Our candidates are 11 crystals that contain silver. The goal is a maximum zone-centre phonon frequency without LO shift of 141.0 cm⁻¹, within 20.0 cm⁻¹. Each calculation uses PBEsol in VASP and covers one crystal. The table below lists the mean nearest-neighbour distance for every candidate, taken from earlier calculations.

<table>
<tr><th>candidate</th><th>structure</th><th>mean nearest-neighbour distance (Å)</th></tr>
<tr><td>BaAgSb</td><td>P6_3/mmc</td><td>3.042</td></tr>
<tr><td>Ag3Pt</td><td>Cu3Au type</td><td>2.833</td></tr>
<tr><td>AgBr</td><td>rock salt</td><td>2.836</td></tr>
<tr><td>ZnAg2Sn</td><td>Heusler</td><td>2.873</td></tr>
<tr><td>AlNiAg</td><td>I4mm</td><td>2.506</td></tr>
<tr><td>Ag3Pd</td><td>I4/mmm</td><td>2.820</td></tr>
<tr><td>Cs2AgPCl6</td><td>Fm-3m</td><td>2.675</td></tr>
<tr><td>In3NiAg</td><td>P3m1</td><td>2.688</td></tr>
<tr><td>Al3Ag</td><td>P4/mmm</td><td>2.818</td></tr>
<tr><td>InAg3O2</td><td>Cmce</td><td>2.090</td></tr>
<tr><td>BeAg2GeS4</td><td>I-42m</td><td>2.235</td></tr>
</table>

Earlier results for crystals that contain silver show that those with a larger mean nearest-neighbour distance mostly have a lower maximum zone-centre phonon frequency without LO shift. We use this to guide the choice.

1. First candidate: Al3Ag. Its maximum zone-centre phonon frequency without LO shift is 292.1 cm⁻¹.
2. Too high. The next candidate should have a larger mean nearest-neighbour distance. We choose BaAgSb, whose mean nearest-neighbour distance is 3.042 Å, and get 150.4 cm⁻¹.

The search is over after two runs: this crystal is the one we were looking for.